At which biaxial strain in the (001) plane does the maximum atomic spin moment of NaVS2 (C2/m) come to 1.86 μB, within 0.01 μB? This was determined from PBE calculations performed in SIESTA. The crystal structures used in these calculations had previously been relaxed with PBEsol. Runs are available at 0, +1.5, +3 and +4.5 % and at no other settings.

An initial calculation at 0 % returned 1.70 μB. An extreme setting was used for the first run, and its value fell short of the target. The remaining candidates therefore all lay to one side of it. Moving to +1.5 % gave 1.75 μB. From a linear estimate through the last two runs, the target should be reached at roughly +4.8 %. At +4.5 %, the closest accessible setting, the value was 1.85 μB. The result is within the tolerance, and no further runs were needed. In total the search took three runs.